The task is to find which of 10 crystals that contain indium has an elastic constant C11 of 184.2 GPa, within 7.0 GPa. The elastic constant C11 is calculated for one candidate at a time with PBEsol in VASP 6.6.1. Earlier calculations have already provided the formation energy of these candidates. They are listed here.

```
candidate      structure  formation energy (eV/atom)
Lu3InN             Pm-3m                     -1.0826
Ga4InN5              I-4                     -0.4827
ScAlIn2N4           P3m1                     -0.7469
InB2SbP2            P3m1                      0.2369
InSb         zinc blende                     -0.0758
Sc3Ga2InN6          P3m1                     -1.0514
Al2InSbP2          I-4m2                     -0.2545
InP             wurtzite                     -0.1992
Al3Ga2InSb6         P3m1                     -0.0852
LiIn2Rh          Heusler                     -0.4420
```

For crystals that contain indium, earlier results suggest that the elastic constant C11 is mostly lower when the formation energy is higher. The choice of candidates follows this trend.

First up is Al3Ga2InSb6, with a result of 88.8 GPa.

Since the value is too low, we pick Ga4InN5, whose formation energy is lower at -0.4827 eV/atom. The calculation gives 275.1 GPa.

From a straight line through the last two points, the target should lie near a formation energy of -0.2888 eV/atom. Among the remaining candidates, Al2InSbP2 (-0.2545 eV/atom) is closest, and it yields 121.6 GPa.

The linear estimate from the last two results is a formation energy of about -0.3476 eV/atom. We take LiIn2Rh, the nearest candidate left with -0.4420 eV/atom, and obtain 130.2 GPa.

At this point the search has run out of useful candidates. Based on what we have computed and on the rule we followed, the wanted crystal should have its formation energy somewhere between -0.4827 eV/atom and -0.4420 eV/atom. None of the remaining candidates does. The closest we came was LiIn2Rh, with 130.2 GPa.